Here we look for a crystal among 10 crystals of three elements with a Debye temperature of 288.74 K, within 10.00 K, calculating the Debye temperature with PBEsol in the unnamed code candidate by candidate. Earlier calculations already give the mean nearest-neighbour distance for every candidate, as listed here.

| candidate | structure | mean nearest-neighbour distance (Å) |
|---|---|---|
| MnGaCo2 | Heusler | 2.4393 |
| LuPtBi | half-Heusler | 2.8490 |
| ScGa2N3 | Imm2 | 1.9704 |
| WPbS4 | I4_1/a | 2.3224 |
| Y3InN4 | I4/mmm | 2.3874 |
| Si7Ge4Sn | Cm | 2.3858 |
| Lu2Ge2O7 | Fd-3m | 1.9638 |
| AgPN2 | I-42d | 1.8237 |
| Ba3Sc2O6 | I4/mmm | 2.1951 |
| Ti3Rh2Mo | P4/mmm | 2.6464 |

The choice here is guided by earlier results for crystals of three elements, where a larger mean nearest-neighbour distance has mostly come with a lower Debye temperature.

The search starts with ScGa2N3, which gives 508.10 K.

To bring the value down, a crystal with a larger mean nearest-neighbour distance is needed. MnGaCo2, with a mean nearest-neighbour distance of 2.4393 Å, gives 485.02 K.

That is above the target. Next comes LuPtBi, with a larger mean nearest-neighbour distance of 2.8490 Å, and it gives 210.23 K.

A linear estimate based on the last two results gives a mean nearest-neighbour distance of about 2.7319 Å. Since Ti3Rh2Mo is nearest among those left, at 2.6464 Å, it is calculated next and gives 362.26 K.

After four runs, the search ends without a match. The results so far and the rule that guided the search point to a mean nearest-neighbour distance between 2.6464 Å and 2.8490 Å, but none of the untried candidates falls in that range. The closest result was that of Ti3Rh2Mo, at 362.26 K.